### Pressure and the maximum zone-centre phonon frequency without LO shift of AlFe3 (Fm-3m)

At which pressure does AlFe3 (Fm-3m) reach a maximum zone-centre phonon frequency without LO shift of 390 cm⁻¹, to within 3 cm⁻¹? This is settled by PBEsol calculations run in GPAW. Available settings for the runs: 0, 2.5, 5 and 10 GPa, and no others.

The search starts at 0 GPa, which gives 368 cm⁻¹. With the starting run at the edge of the range and its value too low, all remaining candidates lie on one side. Result for 2.5 GPa: 375 cm⁻¹.

Drawing a straight line through the two latest results puts the target at about 7.9 GPa, so 10 GPa is used as the nearest available setting. Result: 395 cm⁻¹. Results at 2.5 GPa and 10 GPa fall on either side of the target, so the search moves to 5 GPa, between them, and gets 382 cm⁻¹. Search ends without a match. The target of 390 cm⁻¹ lies between the results for 5 GPa and 10 GPa, which are neighbouring settings, but neither is within tolerance. Closest is 10 GPa at 395 cm⁻¹. A straight line between the two results reaches the target at about 8.1 GPa.